# Which of the films that contain carbon has the minimum direct gap we are after?

We have 11 films that contain carbon and want one whose minimum direct gap is 2.4 eV, give or take 0.1 eV. The minimum direct gap is calculated with VASP at the r2SCAN level, one crystal at a time.

The table below lists the mean nearest-neighbour distance of each candidate, taken from earlier calculations.

```json
[
  {"candidate": "MgCd2C3N6(010)", "crystal structure": "C2/m", "film": "15.5 Å", "mean nearest-neighbour distance (Å)": 1.49},
  {"candidate": "SrC2(110)", "crystal structure": "I4/mmm", "film": "11.6 Å", "mean nearest-neighbour distance (Å)": 1.76},
  {"candidate": "Si2GeC(110)", "crystal structure": "I-42d", "film": "3.5 Å", "mean nearest-neighbour distance (Å)": 1.92},
  {"candidate": "MgC2(001)", "crystal structure": "I4/mmm", "film": "11.2 Å", "mean nearest-neighbour distance (Å)": 1.57},
  {"candidate": "Sc2SeC(11-20)", "crystal structure": "R3m", "film": "5.6 Å", "mean nearest-neighbour distance (Å)": 2.22},
  {"candidate": "Na2PdC2(11-20)", "crystal structure": "P-3m1", "film": "6.7 Å", "mean nearest-neighbour distance (Å)": 1.90},
  {"candidate": "HfSiC2(11-20)", "crystal structure": "R3m", "film": "5.0 Å", "mean nearest-neighbour distance (Å)": 1.92},
  {"candidate": "Al4CO4(010)", "crystal structure": "Cmc2_1", "film": "8.6 Å", "mean nearest-neighbour distance (Å)": 1.76},
  {"candidate": "ZrSiC2(10-10)", "crystal structure": "P6_3mc", "film": "14.2 Å", "mean nearest-neighbour distance (Å)": 1.94},
  {"candidate": "CaCN2(11-20)", "crystal structure": "R-3m", "film": "5.6 Å", "mean nearest-neighbour distance (Å)": 1.51},
  {"candidate": "LiC(100)", "crystal structure": "Immm", "film": "9.1 Å", "mean nearest-neighbour distance (Å)": 1.71}
]
```

A helpful pattern from earlier results on films that contain carbon is that a larger mean nearest-neighbour distance usually comes with a smaller minimum direct gap. We follow it when choosing.

The search starts with Na2PdC2(11-20), for which we obtain 0.7 eV. That is too low, so we pick a crystal with a smaller mean nearest-neighbour distance: MgC2(001), whose mean nearest-neighbour distance is 1.57 Å. It gives 2.9 eV. A linear estimate from the last two results suggests a mean nearest-neighbour distance of about 1.65 Å. Among those left, LiC(100) is nearest at 1.71 Å. Its result is 3.8 eV. This time the rule of thumb fails: LiC(100) is further from the target than before. So mean nearest-neighbour distance is not all that counts, and we keep going. Since the value is too high, we look for a larger mean nearest-neighbour distance. SrC2(110) has 1.76 Å, and its result is 2.4 eV. This lies within the tolerance, so we have found our crystal after four runs.